# Screening films that contain nitrogen for a chosen ionisation energy

I looked among 11 films that contain nitrogen for an ionisation energy of 3.629 eV, within 0.090 eV. The ionisation energy was calculated for one candidate after another, with PBEsol in SIESTA 5.4.2. Before the calculations, the crystal structures had been relaxed with r2SCAN.

The following table shows, for every candidate, the band gap known from earlier calculations.

| candidate | crystal structure | film | band gap (eV) |
|---|---|---|---|
| YWN3(001) | C2/c | 8.7 Å | 1.558 |
| YSc4N5(100) | C2/m | 18.6 Å | 0.264 |
| Sc3Al2N5(100) | C2/m | 17.6 Å | 0.817 |
| HfNbNO3(100) | P2_1 | 9.9 Å | 2.493 |
| ScInN2(11-20) | P3m1 | 5.3 Å | 0.911 |
| AlN(110) | zinc blende | 6.2 Å | 2.567 |
| AlGaIn4N6(010) | Cm | 10.2 Å | 0.741 |
| In5P3N2(11-20) | R3m | 7.8 Å | 0.702 |
| YSc5N6(010) | Cmmm | 6.8 Å | 0.178 |
| B2PN(11-20) | R3m | 8.7 Å | 0.202 |
| In3AsPN(11-20) | P3m1 | 4.0 Å | 1.625 |

For films that contain nitrogen, earlier results indicate that a larger band gap mostly goes with a higher ionisation energy, and I chose the candidates with this in mind. My first calculation was for B2PN(11-20). The result is 4.851 eV. Too high, so I looked for a smaller band gap and took YSc5N6(010) (0.178 eV). The result is 3.582 eV. This crystal is the one I was looking for.